Search over the share of S replaced by Se for Bi2S3 (R-3m), target lattice parameter a 7.180 Å, tolerance 0.010 Å. Method PBE+D3(BJ), program VASP 6.6.1. Runs can be set up at 0, 33.3, 66.7, 83.3 and 100 %. Intermediate settings are not possible.

First run at 66.7 %: 7.099 Å. Below target. To find the direction, a second run at 33.3 %: 7.020 Å. That step went the wrong way. At 83.3 % the result is 7.140 Å. A linear estimate gives about 100 %. Run at 100 %, nearest possible: 7.179 Å. That meets the target 7.180 Å within tolerance. Search stopped after four runs.